To find the biaxial strain in the (0001) plane that brings the strain normal to the plane of Si2GeSn (P3m1) to -1.2 % (within 0.1 %), I ran a series of GFN1-xTB calculations with tblite. You can't pick an arbitrary value here. Runs are possible only at -3, -1.5, +1.5 and +3 %.

The run at +1.5 % is the starting point, and it yields -0.9 %.

At this point the result is too high. The physics helps here: a crystal that is stretched in a plane usually gets thinner across it. So +3 % is the sensible next step, and it returns -1.6 %. Between +1.5 % and +3 % the result passes through -1.2 %, yet both land outside the tolerance. There is no setting in between to try. Of the two, +1.5 % comes closer, giving -0.9 %. Interpolating linearly, the target would be reached at roughly +2.1 %.